The runs below seek the biaxial strain in the (110) plane at which ScAl3 (Cu3Au type) has a volume per atom of 15.862 Å³, within 0.050 Å³. All of them were carried out with PBEsol in GPAW. Calculations in this data set can be run only at -4.5, -3, -1.5 and 0 %, and no intermediate settings are available.

The search begins at 0 %, where the result is 16.909 Å³. The result up to here was too high. Given that stretching a crystal usually gives it more volume, the appropriate next setting was -1.5 %, and it gave 16.536 Å³. A linear estimate from the last two runs places the target near -4.2 %, so the next run is made at the nearest available setting, -4.5 %. It yields 15.842 Å³. This is within the tolerance of the target, so the search ended here after three runs.